The aim is to find the thickness of a film with (10-10) faces at which Ta2NbN3 (P-62m) has a mean nearest-neighbour distance of 2.1586 Å, within 0.0040 Å. The mean nearest-neighbour distance is calculated with PET-OMAD-S in UPET 0.3.1. For this search, runs are limited to 4.4, 8.9, 13.3 and 17.7 Å.

A first calculation at 4.4 Å gives 2.0811 Å. The first run used the outermost setting and gave a value that is too low. Only settings on one side remain, so the next run uses 13.3 Å. It gives 2.1567 Å. This is within the tolerance of the target, and the search stops after two runs.